Here the question is at which share of Ag replaced by Cu the lattice parameter a of AgBr (zinc blende) comes to 6.07 Å (within 0.03 Å). Calculations with vdW-DF-cx in SIESTA provide the answer. Runs are available at 0, 25, 75 and 100 % and at no other settings.

Beginning at 100 %, we find 5.67 Å. Because the first run was already at a limit of the range and came out too low, the remaining choices all fall on one side. 25 % was next in line and produced 6.08 Å. This meets the target: at 25 %, the result is 6.08 Å, after two runs in total. If we interpolate between the calculated points, a value of exactly 6.07 Å corresponds to about 26.8 %.